## Matching a required mean nearest-neighbour distance within crystals of space group Pnma

This memo covers a search through 10 crystals of space group Pnma for a mean nearest-neighbour distance of 2.436 Å, with a tolerance of 0.040 Å. I run PBEsol calculations in SIESTA 5.4.2 on one candidate at a time. The table below gives the known mean atomic mass of each candidate.

| candidate | mean atomic mass (u) |
|---|---|
| CsCSN | 47.7 |
| Ca2Cu | 47.9 |
| SrH2 | 29.9 |
| FeP | 43.4 |
| FeB | 33.3 |
| PtSi | 111.6 |
| YCu | 76.2 |
| NaCdSb | 85.7 |
| LaGe | 105.8 |
| YNi | 73.8 |

For crystals of space group Pnma, earlier results link a higher mean atomic mass to a larger mean nearest-neighbour distance in most cases. That guided which candidate I took. The first calculation, for YNi, gives a mean nearest-neighbour distance of 2.651 Å. Since the result is above the target, I picked a crystal with a lower mean atomic mass: Ca2Cu, at 47.9 u. It gives 2.803 Å. The result for Ca2Cu moved away from the target, against the rule of thumb, so mean atomic mass is not the only factor. I continue the search. Since the result is above the target, I picked a crystal with a lower mean atomic mass: SrH2, at 29.9 u. It gives 2.448 Å. That is within tolerance of the target, so this is the crystal the search was for.